**Adjustment of share of P replaced by Sb to reach a set lattice parameter a for BP (zinc blende)**

The aim was to find the share of P replaced by Sb at which the lattice parameter a of BP (zinc blende) reached 5.113 Å, within 0.040 Å. This was determined by calculations with PBE in Quantum ESPRESSO. At no setting other than 0, 25, 50, 75 and 100 % was a run possible.

The run at 0 % came first and gave 4.547 Å.

At the outermost setting, the first run had returned a value below the target. The search continued on the one remaining side with 25 %, which gave 4.729 Å.

From the last two runs, a linear estimate placed the target at roughly 78 %. The nearest setting available was 75 %, which gave 5.089 Å.

The result lay within the tolerance around the target of 5.113 Å, so no further run was made.